Finding the share of S replaced by Se at which Li3SbS3 (R-3) reaches a chosen formation energy

Calculations with PBEsol in VASP are used to find out which share of S replaced by Se brings the formation energy of Li3SbS3 (R-3) to -0.90 eV/atom, to within 0.01 eV/atom. Calculations can only be carried out at the following settings: 0, 16.7, 50, 83.3 and 100 %.

At 16.7 %, the first calculation gives -0.92 eV/atom. This is lower than the target. To see which direction helps, a second run is made at 0 %, with a result of -0.94 eV/atom. The last step went the wrong way, so the next run is at 83.3 %, on the other side. It gives -0.86 eV/atom. From the last two runs, a straight line would reach the target near 42 %. Since the nearest available setting is 50 %, the next run uses it and gives -0.89 eV/atom. This result is close enough to the target of -0.90 eV/atom, and the search stops after four runs.